Question: at which share of S replaced by Se does the electronic permittivity of NaYS2 (R-3m) reach 5.062, within 0.030? Calculations with r2SCAN in the unnamed plane-wave code answer it. Runs are possible only at 0, 33.3, 50, 83.3 and 100 %.

A run at 83.3 % opens the search with 5.256. That is too high. One run does not show which way to go, so a second run follows at 33.3 %. It gives 4.945. By a straight line through the two latest runs, the target falls at about 52 %. The closest setting, 50 %, yields 5.050. The value falls within the tolerance. No further run is needed.

Here are the runs, listed in the order in which they were carried out.

```
share replaced (%)  electronic relative permittivity
83.3                                           5.256
33.3                                           4.945
50                                             5.050
```